### Finding the biaxial strain in the (001) plane that gives ErZnPb (half-Heusler) the wanted density of states near the Fermi level

At which biaxial strain in the (001) plane does the density of states near the Fermi level of ErZnPb (half-Heusler) reach 5.29 states/eV per atom, within 0.01 states/eV per atom? I answer this question with LDA calculations in FLEUR MaX-R8.1. The crystal structures used here had already been relaxed with PBEsol. The settings at which I am able to carry out runs are -1.5, 0, +1.5 and +3 %.

My first run is at +3 %. The result is 5.46 states/eV per atom. At the extreme setting I started from, the result was too high. With just one direction left open, +1.5 % is next, and it gives 5.43 states/eV per atom. The change was in the right direction, though not large enough. A run further on, at -1.5 %, yields 5.29 states/eV per atom. That is close enough to the target of 5.29 states/eV per atom, and I stop after three runs.

To close, I list the runs described above in the table below, kept in the order in which I ran them.

| strain (%) | DOS within 0.2 eV of the Fermi level (states/eV per atom) |
|---|---|
| 3 | 5.46 |
| 1.5 | 5.43 |
| -1.5 | 5.29 |